We search 13 crystals that contain lanthanum for one with a formation energy of -3.1575 eV/atom, within 0.1000 eV/atom, and calculate each candidate in turn with PBE in GPAW.

The table below lists the mean nearest-neighbour distance of each candidate from earlier calculations.

```
candidate     structure  mean nearest-neighbour distance (Å)
KLaBr4             R-3m                               3.0973
NaLaRu2O6        P4/mmm                               2.1010
LaCeH6             R-3m                               2.3525
LaNbO4             P2/c                               1.9968
LaSe          rock salt                               3.0524
LaCeTa2SeS         P4mm                               2.8168
LaZn3C2          P6/mmm                               2.4136
LaRu2       cubic Laves                               2.8838
La2AlRuO6          C2/m                               2.0298
NaSrLaWO6         F-43m                               2.1953
CsLaTeSe           Pmm2                               3.1174
BaLaAlO4           I4mm                               2.1526
RbLaRu2O6        P4/mmm                               2.1268
```

The choice of candidates follows earlier results for crystals that contain lanthanum, in which those with a larger mean nearest-neighbour distance mostly show a higher formation energy.

For NaSrLaWO6, the first candidate, we get -2.5453 eV/atom. The result is too high. Next comes La2AlRuO6, whose mean nearest-neighbour distance is smaller at 2.0298 Å, and it yields -2.6442 eV/atom. This is too high, so we move to a crystal with a smaller mean nearest-neighbour distance: LaNbO4, with 1.9968 Å. It gives -3.1591 eV/atom. This is the crystal we look for, and no further candidates are needed.